### The density of ZrZnO3 (R3c) as a function of share of Zr replaced by Hf

The question is which share of Zr replaced by Hf gives ZrZnO3 (R3c) a density of 8.152 g/cm³, within 0.100 g/cm³. Runs at several settings with SevenNet-l3i5 in SevenNet 0.13.0 answer it. For reference, the available settings are 0, 25, 50, 75 and 100 %, and no others.

The first run, at 75 %, gives 7.496 g/cm³. That lies too low. To see how the value responds, a second run follows at 50 %, giving 6.846 g/cm³. The last step went the wrong way, so the next run is at 100 %, on the other side. It gives 8.155 g/cm³. That is close enough to the target of 8.152 g/cm³, and the search stops here. By interpolation, the value would equal 8.152 g/cm³ at about 99.9 %.